The question was at which biaxial strain in the (001) plane the mean nearest-neighbour distance of Ga3Sb2As (I-4m2) reached 2.5888 Å, within 0.0020 Å. We answered it with LDA calculations in CP2K 2026.2. Runs were possible only at 0, +1.5, +3 and +4.5 %.

At 0 %, the first run gave 2.5450 Å. We had a value that was too low. The physics was clear: stretching a crystal usually moves its atoms apart. So +3 % came next. Its result was 2.5743 Å. From the last two runs, a straight line gave about +4.5 %. We took +4.5 %, the closest available. It gave 2.5892 Å. That met the tolerance. The search was over after three runs.